The question is which of 11 crystals of space group R3m that contain selenium has a Debye temperature of 106.2 K, within 5.0 K. We calculate the Debye temperature with SevenNet-0 in SevenNet 0.13.0, one candidate at a time.

Here's the mean atomic mass of each candidate, known before we start.

```
candidate   mean atomic mass (u)
YAgSeO                      72.9
GaAuTeSe                   118.3
Cd3PbSe4                   107.5
ZrHfSeC                     90.2
AlAuTeSe                   107.6
InAuTeSe                   129.6
Zn2Cd2SeS3                  66.3
LiAlSe2                     48.0
ScInSe2                     79.4
MgZnSe2                     61.9
ZnCd4Te4Se                 110.4
```

So for crystals of space group R3m that contain selenium, the earlier results suggest a rule: when the mean atomic mass is higher, the Debye temperature is mostly lower. We use that to pick candidates. Let's begin with Cd3PbSe4. Its Debye temperature is 133.2 K. Too high. We go to a higher mean atomic mass and take GaAuTeSe, whose mean atomic mass is 118.3 u. That gives 124.5 K. We're over the target, so the next candidate should have a higher mean atomic mass. InAuTeSe has 129.6 u, and it comes out at 106.2 K. So this crystal is the match, and the search ends after three runs.